The volume per atom of AlInAsP (Pmm2) depends on the pressure. We look for the setting that gives 22.3 Å³, within 0.1 Å³. Each run uses PET-OMAD-S in UPET. We restrict the search to the settings we can compute, which are 0, 1.5, 3 and 6 GPa.

We begin with 0 GPa. This gives 24.0 Å³. Here pressure lowers the volume per atom. Our result is too high, so 3 GPa is the sensible next step. It yields 23.1 Å³. A straight line through the last two runs reaches the target at about 5.7 GPa. The nearest available setting is 6 GPa. It gives 22.3 Å³. This is close enough. We end the search here.